For Te (P3_121), we want the share of Te replaced by Se that gives a band gap of 0.36 eV within 0.04 eV. Calculations with PBE in the unnamed plane-wave code settle this. Runs are possible only at the following settings: 0, 33.3, 66.7, 83.3 and 100 %.

The search begins with a run at 100 %, which gives 1.04 eV. Since the first run already used a setting at the edge of the range and gave too high a value, only one direction is left. The run with 66.7 % gives 0.61 eV. A straight line through the last two runs reaches the target at about 47 %. The nearest available setting is 33.3 %, which gives 0.38 eV. The result lies within the tolerance, and the search is done after three runs.

The table below lists every run described above, in the order in which it was made.

| share replaced (%) | band gap (eV) |
|---|---|
| 100 | 1.04 |
| 66.7 | 0.61 |
| 33.3 | 0.38 |